To find the biaxial strain in its plane that brings the film height of GaSbTeSe2 (single layer) to 6.603 Å (within 0.010 Å), I ran a series of PET-MAD-S 1.6 calculations in UPET 0.3.1. I can only run the calculations at 0, +1.5, +3 and +4.5 %, so the answer has to come from one of those settings.

My first run was at 0 %, which gives 6.796 Å. With the first run placed at one end of the range of settings and its result too high, all remaining candidates lie on a single side. Among them, +1.5 % comes next, and it gives 6.698 Å. From a linear estimate on the last two runs, the target should be at about +3.0 %. I went with +3 %, the nearest option, and it gives 6.604 Å. That meets the target within the tolerance, after three runs.